The formation energy of 11 crystals that contain scandium is not yet known. One with -1.58 eV/atom, within 0.08 eV/atom, is wanted. They are calculated one at a time with PBEsol in VASP 6.6.1.

The table below gives the mean nearest-neighbour distance of each candidate, taken from earlier calculations.

```json
[
  {"candidate": "LaScAl4Bi2O12 (P-42m)", "mean nearest-neighbour distance (Å)": 1.983},
  {"candidate": "Sc3N2 (R-3m)", "mean nearest-neighbour distance (Å)": 2.186},
  {"candidate": "RbScHf2O6 (P4/mmm)", "mean nearest-neighbour distance (Å)": 2.112},
  {"candidate": "YScInN3 (P2/m)", "mean nearest-neighbour distance (Å)": 2.307},
  {"candidate": "YScAl2P4 (R-3m)", "mean nearest-neighbour distance (Å)": 2.575},
  {"candidate": "Sc4SeN3 (Pm-3m)", "mean nearest-neighbour distance (Å)": 2.375},
  {"candidate": "Sc2GeTe (R-3m)", "mean nearest-neighbour distance (Å)": 2.768},
  {"candidate": "YScN2 (Cm)", "mean nearest-neighbour distance (Å)": 2.287},
  {"candidate": "LaMgScO4 (P4/nmm)", "mean nearest-neighbour distance (Å)": 2.012},
  {"candidate": "CuScO2 (P-6m2)", "mean nearest-neighbour distance (Å)": 2.092},
  {"candidate": "LuScSiGeO7 (P1)", "mean nearest-neighbour distance (Å)": 1.766}
]
```

Among crystals that contain scandium, those with a larger mean nearest-neighbour distance mostly have a higher formation energy. Earlier results show this. The search uses it. RbScHf2O6 goes first and gives -3.10 eV/atom. The result lies below the target. Next is YScAl2P4, with a larger mean nearest-neighbour distance of 2.575 Å. It gives -0.91 eV/atom. A straight line through the last two results reaches the target at a mean nearest-neighbour distance near 2.433 Å. The closest candidate still left is Sc4SeN3 (2.375 Å), which gives -1.56 eV/atom. This is the crystal that was sought. The search ends.